We want to find the strain along [111] under uniaxial stress at which the band gap of KTaO3 (cubic perovskite) comes to 2.16 eV, to within 0.01 eV, using rVV10 calculations in Quantum ESPRESSO. The setup allows runs at -4.5, -3, -1.5 and 0 % only, and nothing in between.

The first run, at -4.5 %, gives 2.01 eV. The first run already used the setting at the end of the range, and its value came out too low. Only settings on one side remain, so the next run used -1.5 %, which gave 2.12 eV.

Drawing a straight line through the last two results puts the target at roughly -0.4 %. The next run was therefore at 0 %, the nearest available setting, and gives 2.16 eV. This lies close enough to the target value of 2.16 eV, so no further runs are needed.

The following table gives every run from this report, listed in the order in which it was done.

```json
[
  {"strain (%)": -4.5, "band gap (eV)": 2.01},
  {"strain (%)": -1.5, "band gap (eV)": 2.12},
  {"strain (%)": 0, "band gap (eV)": 2.16}
]
```